**Targeting a given maximum zone-centre phonon frequency without LO shift within crystals of space group P6_3/mcm**

Which of 11 crystals of space group P6_3/mcm reaches a maximum zone-centre phonon frequency without LO shift of 130 cm⁻¹, to within 10 cm⁻¹? Candidates are calculated in turn with PET-MAD-S 1.6 in UPET 0.3.1. For each candidate, the mean nearest-neighbour distance is known from earlier calculations and appears in the following table.

```json
[
  {"candidate": "CuAu2Sn3", "mean nearest-neighbour distance (Å)": 2.71},
  {"candidate": "La5In3", "mean nearest-neighbour distance (Å)": 3.33},
  {"candidate": "La5Sn3", "mean nearest-neighbour distance (Å)": 3.29},
  {"candidate": "Zr5Bi4", "mean nearest-neighbour distance (Å)": 2.99},
  {"candidate": "Zr5As4", "mean nearest-neighbour distance (Å)": 2.76},
  {"candidate": "Y5Si3Ge", "mean nearest-neighbour distance (Å)": 2.94},
  {"candidate": "La5Pb3", "mean nearest-neighbour distance (Å)": 3.32},
  {"candidate": "Y5Si3B", "mean nearest-neighbour distance (Å)": 2.83},
  {"candidate": "Ti3Nb2Al3", "mean nearest-neighbour distance (Å)": 2.67},
  {"candidate": "La5Sb3", "mean nearest-neighbour distance (Å)": 3.26},
  {"candidate": "Li2AgF3", "mean nearest-neighbour distance (Å)": 2.10}
]
```

Among crystals of space group P6_3/mcm, a larger mean nearest-neighbour distance mostly goes with a lower maximum zone-centre phonon frequency without LO shift, according to earlier results. The search uses this trend to pick the next candidate.

Calculation starts with Li2AgF3, whose maximum zone-centre phonon frequency without LO shift comes out at 534 cm⁻¹.

This is too high, so a crystal with a larger mean nearest-neighbour distance is next: La5Sb3, with 3.26 Å. It gives 131 cm⁻¹.

With this result the crystal sought is found, and no further candidates are examined.